### Selection from crystals that contain gallium by minimum direct gap

Among 10 crystals that contain gallium, a crystal with a minimum direct gap of 3.77 eV within 0.10 eV is sought. The candidates are calculated one after another with rSCAN in VASP. The calculations were carried out on structures that had already been relaxed with PBEsol. The table below lists the known mean atomic mass of each candidate.

| candidate | structure | mean atomic mass (u) |
|---|---|---|
| Ga5InP6 | Cm | 54.11 |
| GaInN2 | P6_3mc | 53.14 |
| Sc2GaIn2N5 | R3m | 45.93 |
| Ga3In2P5 | R3m | 59.37 |
| Al2GaN3 | P6_3mc | 27.62 |
| NbGaF8 | Cmmm | 31.46 |
| HfGa4O8 | C2/m | 45.03 |
| Al3Ga4N7 | R3m | 32.71 |
| Al2Ga3As5 | Imm2 | 63.77 |
| Al3Ga3InN7 | Cm | 35.93 |

Earlier results indicate that, within crystals that contain gallium, the minimum direct gap mostly falls as the mean atomic mass rises: those with a higher mean atomic mass have a smaller minimum direct gap. The search was directed on this basis.

1. Calculation of HfGa4O8 as the first candidate yields 3.54 eV.
2. The value is too low, and Al3Ga3InN7, having a lower mean atomic mass of 35.93 u, is therefore examined. It gives 2.26 eV.
3. Contrary to expectation, the calculation of Al3Ga3InN7 moves the result away from the target. The mean atomic mass is thus not all that counts, and the search is continued. To raise the result, a crystal with a lower mean atomic mass is selected: Al2GaN3 (27.62 u). Its calculation yields 3.75 eV.

The target of 3.77 eV is reached within the tolerance, and the search was completed after three runs with this crystal.